The question for MoS2 (P6_3/mmc) is which number of layers gives an electron affinity of 4.297 eV within 0.010 eV. Runs with PBE+D2 in Quantum ESPRESSO settle it. Structures used here come from earlier relaxations with PBE+D3(BJ). Runs are possible only at 1, 2, 3 and 5 layers, so the answer is limited to these settings.

We start at 1 layer and obtain 4.135 eV.

Run one was made at the edge of the available settings. Its value was too low, which leaves settings on one side only. Setting 2 layers comes next and gives 4.218 eV.

The value moved toward the target without reaching it. At 5 layers, further on, the result is 4.366 eV.

The target lies between the results at 2 layers and 5 layers, so we run at 3 layers, which lies between them. It gives 4.300 eV.

This is within the tolerance, so the search stops here.